Search over shear strain between [1-100] and [11-20] for the wanted mean nearest-neighbour distance of GaInAsP (P3m1)

This part of the work searches over shear strain between [1-100] and [11-20] for GaInAsP (P3m1) until its mean nearest-neighbour distance matches 2.4697 Å to within 0.0007 Å, using WC calculations in GPAW 26.7.0. Runs are only possible at 0, +1.8, +3.6 and +5.4 %.

First up is the run at 0 %, which gives 2.4785 Å. A value that is too high from the very end of the range narrows things down to one side. Our next run therefore used +1.8 %, and it returned 2.4740 Å. Following a straight line through the last two runs, the target should be near +3.5 %. At +3.6 %, the nearest setting available, we get 2.4696 Å. That is within the tolerance, so the search ends here after three runs.

All runs from this round are collected below, oldest first.

```
strain (%)  mean nearest-neighbour distance (Å)
0                                        2.4785
1.8                                      2.4740
3.6                                      2.4696
```